# Search among films that contain arsenic for a target electron affinity

We require a crystal, from 12 films that contain arsenic, whose electron affinity is 4.21 eV (tolerance 0.05 eV). Each candidate is calculated in turn with GPAW 26.7.0 at the LDA level. The geometries used here are those obtained from an earlier relaxation with r2SCAN. The band gap of each candidate is known from earlier calculations and is listed below.

```
candidate          crystal structure    film  band gap (eV)
AlIn2AsP2(010)                    Cm  10.3 Å            1.0
SbAs(11-20)                      R3m  10.1 Å            0.2
Al2GaAs2P(010)                  Imm2   5.9 Å            0.5
InAs(110)                zinc blende   4.3 Å            1.5
AlGaSbAs(11-20)                  R3m   4.2 Å            1.5
AlGa2SbAs2(11-20)               P3m1   6.2 Å            0.2
RbAsF6(11-20)                    R-3  11.4 Å            5.3
Al2AsP(11-20)                    R3m   5.9 Å            0.3
AlGaAsP(11-20)                  P3m1   9.8 Å            1.4
BAs(110)                 zinc blende  16.9 Å            0.3
Al4Sb2AsP(010)                    Cm  10.4 Å            0.5
Ga2BSbAs2(11-20)                P3m1   9.7 Å            0.6
```

The selection draws on earlier results for films that contain arsenic, in which a larger band gap has mostly been accompanied by a smaller electron affinity.

1. The first calculation, for Al4Sb2AsP(010), yields 4.50 eV.
2. Since the value is too high, the search moves to a larger band gap and takes AlGaAsP(11-20) (1.4 eV), which yields 4.15 eV.
3. The last two results, joined by a straight line, point to a band gap of about 1.2 eV. AlIn2AsP2(010), with 1.0 eV, is the closest remaining candidate and gives 4.39 eV.

Search closed after three runs. On the results to date and the rule used to guide the search, the required crystal should have a band gap between 1.0 eV and 1.4 eV. None of the candidates not yet tried falls within that range. The nearest result was that of AlGaAsP(11-20), at 4.15 eV.